I searched for the pressure at which the volume per atom of BiSe (rock salt) comes to 27.85 Å³, with a tolerance of 0.06 Å³, running rSCAN in VASP. I can only run the calculations at 0, 1, 2 and 3 GPa, so the answer has to come from one of those settings.

At 1 GPa the first calculation gives 28.26 Å³. The result so far is too high, and pressure lowers the volume per atom. That points to 3 GPa, and the run there gave 27.45 Å³. Linearly, the last two runs point to about 2.0 GPa. I used 2 GPa, the nearest available setting, which comes out at 27.84 Å³. That falls inside the tolerance, and the search took three runs in total.